The question is which of 10 crystals of space group R3 has an elastic constant C13 within 5 GPa of 115 GPa. Calculations with PET-OMat-S in UPET are made for one candidate after another. The volume per atom of each candidate is known from earlier calculations. The following table lists these values.

```
candidate	volume per atom (Å³)
Cd2GePbO6	12.7
Li2WSnS6	22.2
InCo3O6	9.7
TiIn3O6	12.8
CrAg6SiO8	15.3
Pd4Si3Ge	15.0
Cr2AlGaO6	9.8
MnBe3AgAu3	14.0
Li2IrMoO6	10.2
NaFeSb2O6	14.0
```

Among crystals of space group R3, a larger volume per atom mostly goes with a lower elastic constant C13, as earlier results show. The search uses this to choose the next candidate. The first candidate is CrAg6SiO8. Its elastic constant C13 comes out as 48 GPa. A result that is too low calls for a smaller volume per atom. The candidate Cr2AlGaO6 has 9.8 Å³. It yields 127 GPa. A straight line through the last two results puts the target at a volume per atom of about 10.6 Å³. Of the crystals left, Li2IrMoO6 comes nearest (10.2 Å³) and gives 117 GPa. The result meets the target of 115 GPa within the tolerance. This crystal is the one sought, and the search ends after three runs.